Selecting a crystal from films with (0001) faces by its ionisation energy

Among 12 films with (0001) faces, we seek one whose ionisation energy equals 6.244 eV within 0.200 eV, evaluating the candidates one after another with SCAN in VASP 6.6.1. All structures had previously been relaxed with PBEsol, a different method from the one used for the properties. For each candidate, the band gap has already been calculated, and these values are collected in the following table.

```
candidate,crystal structure,film,band gap (eV)
Al3InO6(0001),–,"9 Å, In at the surface",2.4
Al2O3(0001),–,"9 Å, Al at the surface",5.6
Li3Bi(0001),P6_3/mmc,16.9 Å,0.8
MgSnO3(0001),R-3,18.8 Å,3.5
SnO2(0001),P3_221,6.3 Å,1.8
SiO2(0001),P3_121,16.4 Å,4.3
ScAl3O6(0001),–,"9 Å, Sc at the surface",2.2
Si3N4(0001),P6_3/m,4.4 Å,1.5
Al3GaO6(0001),–,"9 Å, Ga at the surface",4.5
AlCoO3(0001),R-3,8.6 Å,2.5
CaMg2Bi2(0001),P-3m1,22.8 Å,0.8
Ge3N4(0001),P6_3/m,4.6 Å,0.6
```

Previous results for films with (0001) faces suggest that their ionisation energy mostly rises with the band gap, being higher where the band gap is larger. This relation guided which candidates were tried. Starting with AlCoO3(0001), the calculated ionisation energy is 8.018 eV. The value exceeds the target, so the next candidate has a smaller band gap. This is Li3Bi(0001), with 0.8 eV, and it gives 3.067 eV. A straight line through the last two results puts the target at a band gap of about 1.9 eV. Of the remaining candidates, SnO2(0001) comes closest (1.8 eV), and it gives 8.179 eV. From the last two results, a linear estimate suggests a band gap of about 1.4 eV. Among the remaining crystals, Si3N4(0001) (1.5 eV) lies nearest and gives 6.053 eV. This is the crystal that was sought, and the search ends here.